**Matching a wanted shear modulus within crystals that contain silicon**

The shear modulus should be 63.31 GPa, within 5.00 GPa. Candidates: 14 crystals that contain silicon, calculated in turn with r2SCAN in the unnamed plane-wave code. Each candidate's volume per atom is already known from earlier calculations, as listed below.

| candidate | structure | volume per atom (Å³) |
|---|---|---|
| Si11Sn | R3 | 21.162 |
| W2SiGe3 | Amm2 | 14.643 |
| NbSi2 | I4/mmm | 14.651 |
| ZnFe2Co4Si | P4/nmm | 11.064 |
| AgSi2P3 | Cm | 19.382 |
| SiC | zinc blende | 10.334 |
| HfTiSi4 | F222 | 15.043 |
| MoSi2 | P6_222 | 13.299 |
| MgZnSi2Sb2As2 | C2 | 25.500 |
| HfNbSi | P3m1 | 19.052 |
| ZrSi2 | Cmcm | 16.751 |
| PdPt3Si4 | Pm | 14.998 |
| CoPtSi | half-Heusler | 13.597 |
| SiGeO4 | F-43m | 18.699 |

Earlier results for crystals that contain silicon show that those with a larger volume per atom mostly have a lower shear modulus. This guides the choice of the next candidate. ZnFe2Co4Si is calculated first and gives 107.68 GPa. The result is too high. Moving to a larger volume per atom, NbSi2 at 14.651 Å³ gives 140.88 GPa. The result for NbSi2 moved away from the target, against the rule of thumb. Volume per atom is not all that counts. The search continues. To bring the value down, Si11Sn is chosen for its larger volume per atom (21.162 Å³). Result: 62.33 GPa. The result is close enough to 63.31 GPa, and the search ends with this crystal.